The aim is to find the biaxial strain in the (0001) plane at which the minimum optical phonon frequency of Ni2AsP (P-6m2) equals 73 cm⁻¹ to within 2 cm⁻¹. I use PBEsol calculations carried out with VASP 6.6.1. Calculations were feasible at 0, +1, +2 and +3 % and at no other setting.

My first run, at 0 %, gives 111 cm⁻¹. I began at an extreme of the setting range and obtained a value above the target. That left settings on one side only, and I continued with +2 %, which yielded 85 cm⁻¹. Following a straight line through the last two runs, the target should lie near +2.9 %. The nearest available setting, +3 %, gives 74 cm⁻¹. This matches the target of 73 cm⁻¹ within the tolerance, so I stopped the search after three runs.

Below, the runs appear in the order of their execution.

```
strain (%)  min. optical phonon at Γ (cm⁻¹)
0                                       111
2                                        85
3                                        74
```